**Uniaxial strain along z needed for a given band gap in NaCl (rock salt)**

This entry records a search for the uniaxial strain along z at which NaCl (rock salt) attains a band gap of 4.95 eV to within 0.01 eV, using PBE in the unnamed plane-wave code. For this question the available runs cover -3, -2.5, -2, -1.5, -1, -0.5, 0, +0.5, +1, +1.5, +2, +2.5 and +3 % only.

The first run, at 0 %, gives 5.00 eV.

The value is too high so far, and with a single data point the direction is not yet known. The second run, at -0.5 %, comes out at 5.01 eV.

Taking a straight line through the previous two runs, the target falls at about +2.50 %, and the closest setting that can be used, +2.5 %, produces 4.89 eV.

By a linear estimate from the last two runs, the target should lie near +1.00 %. Using the closest available setting, +1 %, gives 4.95 eV.

The result lies within the allowed deviation from the target, so the search ends after four runs.